# Setting the density of Zn2Cd3Te5 (Imm2) through the share of Cd replaced by Hg

Calculations with PBE, carried out in VASP, are used to find the share of Cd replaced by Hg at which Zn2Cd3Te5 (Imm2) has a density of 6.318 g/cm³, to within 0.060 g/cm³. At settings other than 0, 33.3, 66.7 and 100 %, no runs could be done.

The search begins at 33.3 %, where the result is 5.919 g/cm³. Being too low, the result calls for a change of setting whose direction is not yet known. The run at 66.7 % gives 6.337 g/cm³. The result therefore agrees with the target of 6.318 g/cm³ within the tolerance, and no further run is needed.